For 11 crystals that contain zinc, the volume per atom is computed candidate by candidate with r2SCAN in the unnamed plane-wave code until one reaches 11.7 Å³ within 0.6 Å³.

The candidates and their known mean atomic mass:

```
candidate	structure	mean atomic mass (u)
ZnGeN2	Pna2_1	42
Mg6Zn5In	Imm2	49
YZn2	cubic Laves	73
Zn2TeSe	I-42d	84
Zn2NiO3	P-3m1	40
ZnHgTeS	P4/mmm	106
Mg6Zn2GaN	P4/mmm	36
Mg4ZnNi3O8	P-6m2	29
MgZn3Se4	R-3m	67
MgZnO2	Cm	30
Zn3In3As2PTe3	Cm	92
```

The selection is guided by earlier results for crystals that contain zinc: in these, mean atomic mass and volume per atom mostly increase together. The first candidate, ZnHgTeS, gives a volume per atom of 22.8 Å³. Since the result is too high, the next candidate has a lower mean atomic mass. MgZn3Se4, with 67 u, gives 19.2 Å³. The next candidate, Mg6Zn2GaN, has a lower mean atomic mass of 36 u, chosen because the last result was too high. Its result is 20.1 Å³. Contrary to the rule, the result for Mg6Zn2GaN is further from the target. Mean atomic mass therefore does not fully control the result. Since the result is too high, the next candidate has a lower mean atomic mass. Mg4ZnNi3O8, with 29 u, gives 11.0 Å³. The last two points, taken as linear, give a mean atomic mass of about 30 u for the target. The nearest remaining candidate, MgZnO2 with 30 u, gives 11.8 Å³. With this result, the crystal matching the target of 11.7 Å³ is found.